Reaching a chosen volume per atom in MgS (rock salt) by adjusting biaxial strain in the (001) plane

Our aim is to tune the biaxial strain in the (001) plane until the volume per atom of MgS (rock salt) equals 17.6 Å³ within 0.1 Å³, with every step computed using PBEsol in CP2K. The calculations, however, can only be carried out at -1.5, -0.75, 0, +0.75 and +1.5 %, and at no other settings.

The search opens with a run at 0 %, and the result is 17.9 Å³. The result up to this point is too high. It is known that stretching a crystal usually gives it more volume, so the setting has to be shifted accordingly, and with -1.5 % the calculation gives 17.4 Å³. Drawing a straight line through the two latest results, we expect the target near -0.90 %. We therefore run at -0.75 %, the closest setting available, and obtain 17.6 Å³. This meets the target of 17.6 Å³ within the tolerance, and so the search is finished.